The Debye temperature of crystals that contain gadolinium and the search for a target value

The task here is to find, among 13 crystals that contain gadolinium, a crystal whose Debye temperature is 454.4 K within 10.0 K. Each candidate is calculated in turn with r2SCAN in the unnamed plane-wave code. The table below gives the mean atomic mass of each candidate, which is known beforehand.

```
candidate   structure  mean atomic mass (u)
GdScO3           Pnma                    50
GdGa3O6            R3                    46
Gd4BiSbO4        Pmmn                   102
GdYSc2O6       Pmn2_1                    43
GdY3Sc4O12         Pm                    40
Gd2O3           P-4m2                    72
Gd3GaO6            R3                    64
Gd4BiSbN4      P4/mmm                   102
GdGaO3            R3c                    55
GdGa3O6          C2/m                    46
Gd4BiSbO4      P4/mmm                   102
Gd3YSc4O12         Pm                    47
Gd2C             R-3m                   109
```

For crystals that contain gadolinium, earlier results indicate that the Debye temperature is mostly lower where the mean atomic mass is higher. The choice of candidates follows this trend.

Starting with Gd2C, we obtain a Debye temperature of 216.9 K.

Since the value is too low, we choose Gd3GaO6, which has a lower mean atomic mass of 64 u. The calculation yields 377.9 K.

The linear estimate from the last two results is a mean atomic mass of about 43 u. Among the remaining crystals, GdYSc2O6, with 43 u, is nearest, and its value is 562.2 K.

A linear estimate based on the last two points places the target at a mean atomic mass of roughly 55 u. We therefore calculate GdGaO3, whose mean atomic mass of 55 u is closest, and obtain 463.9 K.

The result agrees with the target within the tolerance, so the search ends with this crystal.